**Matching a wanted transverse speed of sound within crystals of two elements**

Using PBEsol in Quantum ESPRESSO 7.5, we calculate the transverse speed of sound of 15 crystals of two elements one after the other until one of them comes within 0.20 km/s of 6.61 km/s. We start from the known mean atomic mass of each candidate, listed here.

```
candidate	structure	mean atomic mass (u)
ZrOs2	P6_3/mmc	157.23
PbF2	fluorite	81.73
VPt	P4/mmm	123.01
Ag3As	Cu3Au type	99.63
NiN	zinc blende	36.35
GePb	zinc blende	139.91
SrH2	fluorite	29.88
CaTe	rock salt	83.84
CO2	P3_221	14.67
BP	wurtzite	20.89
Ti3Hg	Cu3Au type	86.05
Ag3Sn	Cu3Au type	110.58
BaSi2	CdI2 type	64.50
Ba2Si	Pnma	100.92
CO2	P4_32_12	14.67
```

In crystals of two elements, as earlier results show, the transverse speed of sound mostly decreases as the mean atomic mass becomes higher. This served as our guide in the search. The first candidate is Ag3As, and its transverse speed of sound comes out as 1.75 km/s. Since the value is too low, the next choice is CO2 (P4_32_12), with a lower mean atomic mass of 14.67 u. Its result is 6.57 km/s. Since this crystal meets the target, we stop here.